# Searching crystals that contain carbon for a crystal with a chosen elastic constant C33

One of 14 crystals that contain carbon is wanted with an elastic constant C33 of 693.5 GPa, within 30.0 GPa. Candidates are calculated one at a time with LDA, using SIESTA 5.4.2. Each candidate's formation energy has been calculated before, and those values are collected below.

| candidate | structure | formation energy (eV/atom) |
|---|---|---|
| GePbC2 | P-6m2 | 1.7501 |
| CaAs2C | R-3m | 0.3356 |
| SiSnC2 | P-6m2 | 1.1848 |
| MgSnSeC | R3m | 0.4316 |
| SiSnC2 | R3m | 0.4312 |
| HfNbC2 | P4/mmm | -0.8688 |
| SnPbC2 | P-4m2 | 1.2048 |
| In2CN | R-3m | 0.6711 |
| GePbC2 | P-4m2 | 1.1029 |
| Zr3CN | R3c | -1.3426 |
| SiPbC2 | R3m | 0.8627 |
| CuTeCN | P6_3mc | 0.4917 |
| SiC | P6_3mc | -0.2816 |
| ZrTaC2 | P4/mmm | -0.8563 |

Among crystals that contain carbon, the formation energy and the elastic constant C33 tend to move in opposite directions in earlier results, so a higher formation energy points to a lower elastic constant C33. This helps decide where to look.

The calculation begins with SiC and returns 564.7 GPa. Since the value is below the target, the search moves to a crystal with a lower formation energy, namely ZrTaC2 (-0.8563 eV/atom), which gives 679.8 GPa. This result is close enough to the target of 693.5 GPa, which makes this crystal the one sought.